# Screening films with (11-20) faces for a given surface energy

The aim is to find, among 11 films with (11-20) faces, one with a surface energy of 1.42 J/m² to within 0.07 J/m². Each candidate is calculated in turn with MACE-MPA-0 in MACE.

The table lists the mean nearest-neighbour distance for each candidate, taken from earlier calculations.

| candidate | crystal structure | film | mean nearest-neighbour distance (Å) |
|---|---|---|---|
| AlP(11-20) | wurtzite | 3.9 Å | 2.2908 |
| BaTiNi2Sb2(11-20) | R3m | 8.5 Å | 2.5473 |
| Al3CoCu(11-20) | P3m1 | 4.0 Å | 2.4089 |
| TaCr3CN3(11-20) | P3m1 | 4.1 Å | 1.9220 |
| Cs4CdAsP(11-20) | R3m | 6.2 Å | 3.0926 |
| K2Pb2SbP(11-20) | P3m1 | 4.4 Å | 2.9721 |
| TaNbC2(11-20) | R-3m | 6.3 Å | 2.1278 |
| WMo3N4(11-20) | P-6m2 | 7.1 Å | 2.0736 |
| Al2CO(11-20) | P-6m2 | 6.9 Å | 1.9319 |
| AlIn2P2N(11-20) | P3m1 | 3.8 Å | 2.2075 |
| LiInO2(11-20) | R-3m | 9.5 Å | 2.0795 |

In earlier results for films with (11-20) faces, the mean nearest-neighbour distance and the surface energy mostly moved in opposite directions, with a larger mean nearest-neighbour distance matching a lower surface energy. This informs which candidate comes next. We begin with WMo3N4(11-20), which gives 2.07 J/m². To bring the value down, the next candidate has a larger mean nearest-neighbour distance. This is Al3CoCu(11-20) at 2.4089 Å, giving 1.42 J/m². That meets the target of 1.42 J/m² within the tolerance. The search ends here, after two runs.